At which biaxial strain in the (0001) plane does the volume per atom of Ga3InSb4 (P3m1) come to 30.78 Å³, within 0.10 Å³? This is determined here with PBEsol calculations carried out in ABINIT 10.8.3. The calculations are possible at the settings -3, -1.5, 0, +1.5 and +3 % and at no others.

The initial run is made at 0 % and gives 30.04 Å³.
Stretching a crystal usually gives it more volume, as is known from physics. With the current value too low, this fixes the side on which the next setting lies, and +3 % was therefore run. Its result was 31.46 Å³.
Drawing a straight line through the last two runs places the target near +1.6 %. The closest setting that can be used is +1.5 %, and there the result is 30.74 Å³.
This is close enough to the target to end the search, which took three runs in total.

All runs described in this section appear in the following table, listed in the sequence in which they were made.

| strain (%) | volume per atom (Å³) |
|---|---|
| 0 | 30.04 |
| 3 | 31.46 |
| 1.5 | 30.74 |